## Locating a wanted Debye temperature among crystals that contain arsenic

One candidate at a time, calculations with PET-OMat-S in UPET determine the Debye temperature until one of 8 crystals that contain arsenic gives 305.9 K within 8.0 K. The candidates and their known mean atomic masses are as follows.

```
candidate           mean atomic mass (u)
In5Sb3As2 (I-4m2)                    109
Al2Ga3SbAs4 (R3m)                     68
Ga3InAsN3 (P3m1)                      55
AlB3As2P2 (R3m)                       34
Al3BAs2P2 (Fmm2)                      38
Ga2AsP (R-3m)                         61
Al3GaIn2As6 (P3m1)                    69
B6Sb5As (P3m1)                        62
```

The search relies on a trend from earlier results for crystals that contain arsenic: where the mean atomic mass is higher, the Debye temperature is mostly lower. The first candidate is Al2Ga3SbAs4. Its Debye temperature is 319.6 K. The value is too high, so Al3GaIn2As6, with a higher mean atomic mass of 69 u, comes next and gives 302.5 K. This crystal meets the target of 305.9 K, so no further candidate follows.